# Matching a wanted ionisation energy within films that contain selenium

The target is an ionisation energy of 5.59 eV, within 0.06 eV. The candidates are 10 films that contain selenium. Each is calculated in turn with PBE in GPAW 26.7.0. All structures had been relaxed with PBEsol before this step.

From earlier calculations we have the following band gaps.

| candidate | crystal structure | film | band gap (eV) |
|---|---|---|---|
| Cd2TeSe(11-20) | P3m1 | 6.7 Å | 1.741 |
| Mg2HgTe2Se(100) | Imm2 | 6.7 Å | 1.637 |
| BeCdSeS(11-20) | R3m | 5.8 Å | 2.301 |
| Ta3P3Se2O13(100) | – | 10 Å, Se at the surface | 0.677 |
| MgGeSe3(11-20) | R3c | 13.2 Å | 0.491 |
| MgHg2SeS2(11-20) | P3m1 | 4.2 Å | 2.472 |
| Pb2SeS(110) | P4/mmm | 6.0 Å | 1.456 |
| SnPbSe2(11-20) | R-3m | 8.5 Å | 0.813 |
| TeSe2(10-11) | – | 10 Å, Se at the surface | 0.236 |
| Cd4TeSe3(10-10) | – | 15 Å, Te at the surface | 0.653 |

We limit the rule to films that contain selenium. For these, earlier results show that a larger band gap mostly means a higher ionisation energy. The next candidate is chosen accordingly.

The search begins with TeSe2(10-11). It gives 4.95 eV. The result lies below the target. So we move to a larger band gap. SnPbSe2(11-20), with 0.813 eV, gives 4.53 eV. This result of SnPbSe2(11-20) runs against the guide. So the band gap is not the only thing that counts. We go on with the search. Since the value lies below the target, we choose a larger band gap and calculate BeCdSeS(11-20) (2.301 eV), which gives 6.00 eV. A straight line through the last two results puts the target at a band gap of about 1.886 eV. Among those left, Cd2TeSe(11-20) comes nearest, at 1.741 eV. It gives 5.58 eV. This crystal meets the target of 5.59 eV. The search stops here.